Using UPET with PET-MAD-S 1.6, we search for the pressure that gives MgZn2SeS2 (P3m1) a lattice parameter a of 3.92 Å, accepting any result within 0.01 Å of this value. The setup permits computations at 0, 1, 2, 3 and 4 GPa, and no further settings are included in the series.

The first run, at 0 GPa, gives 3.94 Å. As the current result is too high and pressure usually shortens the lattice parameters, the search continues on the side this indicates, with 1 GPa. That run gives 3.92 Å. Since this falls inside the tolerance, the search ends, after two runs in total.